### Pressure as a means of setting the lattice parameter a of Al4CuRh (P4/mmm)

At what pressure does the lattice parameter a of Al4CuRh (P4/mmm) reach 4.1962 Å, within 0.0090 Å? We answer this with PBEsol calculations in CP2K 2026.2. Runs are limited to 0, 3, 6, 9 and 12 GPa, and no intermediate settings are available.

We begin at 0 GPa, which gives 4.2682 Å. So far the value is too high. It is known that pressure usually shortens the lattice parameters. The search therefore moves to 3 GPa, which gives 4.2188 Å. Since the last step moved toward the target but fell short, the next setting is 6 GPa, further along. The result is 4.1753 Å. The target of 4.1962 Å falls between the results obtained for 3 GPa and 6 GPa, two adjacent settings, and both miss it by more than the tolerance. The search therefore ends with 6 GPa as the closest setting, at 4.1753 Å. A straight line through the two results reaches the target near 4.6 GPa.

All runs mentioned in this section appear in the table that follows, arranged in the order of their execution.

```
pressure (GPa)   a (Å)
0               4.2682
3               4.2188
6               4.1753
```